A mean nearest-neighbour distance of 2.6966 Å, within 0.0008 Å, was sought for Nb2Ru9Mo (P4/mmm) by varying the pressure. All runs were performed with r2SCAN in GPAW. Calculations can be performed only at the following settings: 0, 2, 4 and 6 GPa.

The calculation at 0 GPa, the first of the series, gave 2.7082 Å. The result up to this point was too high. This, together with the fact that pressure usually brings the atoms closer together, led to 2 GPa being calculated next, and 2.7026 Å was obtained. By a linear estimate, the target is reached at about 4.1 GPa. The run at the nearest setting, 4 GPa, yielded 2.6971 Å. This lies within the tolerance, and the search was ended after three runs.